Using HSE06@PBE in GPAW, we searched among 11 crystals that contain magnesium for one whose band gap is 4.87 eV, allowing a deviation of 0.10 eV, and calculated the candidates one by one. The geometries entering these calculations come from an earlier relaxation with PBEsol.

The mean atomic mass of every candidate is already known and is listed in the table below.

| candidate | structure | mean atomic mass (u) |
|---|---|---|
| Mg2HfSiAs4 | I-4 | 69 |
| LaMg2TaO6 | C2/m | 46 |
| MgZn5Te3S3 | P3m1 | 69 |
| MgCdTe2 | I-42d | 98 |
| MgZnTe2 | R3m | 86 |
| Mg2BeB2O6 | Pnn2 | 16 |
| CaMg2BiP | P3m1 | 66 |
| Mg2Zn3HgO6 | C2 | 45 |
| Mg3Cd5O8 | Pm | 48 |
| MgNb2O6 | P2/c | 34 |
| Mg3Al2N4 | C2/c | 20 |

Earlier results for crystals that contain magnesium show that those with a higher mean atomic mass mostly have a smaller band gap, and this was used to guide the choice of candidates.

1. A first calculation, for MgNb2O6, yielded a band gap of 2.62 eV.
2. Since the value lay below the target, the next candidate was Mg2BeB2O6, which has a lower mean atomic mass of 16 u, and its calculation returned 7.73 eV.
3. A straight line through the last two results puts the target at a mean atomic mass of about 26 u. Of the remaining candidates, Mg3Al2N4 comes nearest with 20 u, and it gave 4.05 eV.

After three runs, the search closes without finding the crystal it was looking for. The rule behind the search, applied to the results so far, calls for a mean atomic mass between 16 u and 20 u, but no candidate that remains untried lies within those bounds. Of the crystals computed, Mg3Al2N4 came closest, with 4.05 eV.